**Finding the pressure that gives TiTaSi3Ge (C2) the wanted volume per atom**

At which pressure does the volume per atom of TiTaSi3Ge (C2) reach 14.484 Å³, within 0.030 Å³? We answer this with calculations using PET-OMat-S in UPET. For this question, the runs are limited to 0, 1.5, 3, 4.5 and 6 GPa. Other settings cannot be computed here.

At 0 GPa, the first calculation gives 14.894 Å³. The current result is too high. We can use what we know, namely that pressure lowers the volume per atom, to pick 1.5 GPa as the next setting. It gives 14.750 Å³. If we draw a straight line through the last two results, it hits the target at about 4.3 GPa. We run the nearest available setting, 4.5 GPa, and get 14.482 Å³. We have hit the target of 14.484 Å³ closely enough, so no more runs are needed. In total the search took three runs.